# Minimum direct gap screening of crystals that contain lead against a target value

Among 11 crystals that contain lead, one is sought whose minimum direct gap equals 0.867 eV to within 0.100 eV. Calculations with HSE03 in the unnamed code are made for a single candidate at a time. Each structure had already been relaxed with PBE, and these calculations were performed on the resulting geometries.

The candidates, with their previously known mean atomic masses, are these:

| candidate | mean atomic mass (u) |
|---|---|
| Hg5PbS6 (Pm) | 116.88 |
| BaSrHfPbO6 (Pmm2) | 70.66 |
| Sn4PbTe2S3 (R3m) | 103.34 |
| Pb6Te2SeS3 (C2/m) | 139.46 |
| BaTi2PbO6 (P4mm) | 53.63 |
| ScTaPb2O6 (Amm2) | 73.63 |
| Sr2ZrPbO6 (P4mm) | 56.97 |
| Ge3PbO8 (Cmmm) | 46.09 |
| BaSrTiPbO6 (Pmm2) | 57.60 |
| Pb6TeSe4S (P-6m2) | 143.23 |
| BaSrZrPbO6 (Pmm2) | 61.94 |

Previous results show a tendency, within crystals that contain lead, for a higher mean atomic mass to go with a smaller minimum direct gap. This informs the order in which candidates are examined.

A first calculation, for BaSrTiPbO6, returns 2.632 eV. This is too high, so a crystal with a higher mean atomic mass comes next: Hg5PbS6, whose mean atomic mass is 116.88 u. It gives 1.050 eV. With the value above the target, a candidate with a higher mean atomic mass is needed, and Pb6Te2SeS3 (139.46 u) gives 0.887 eV. That matches the target of 0.867 eV to within tolerance, so this crystal is the one sought, found after three runs.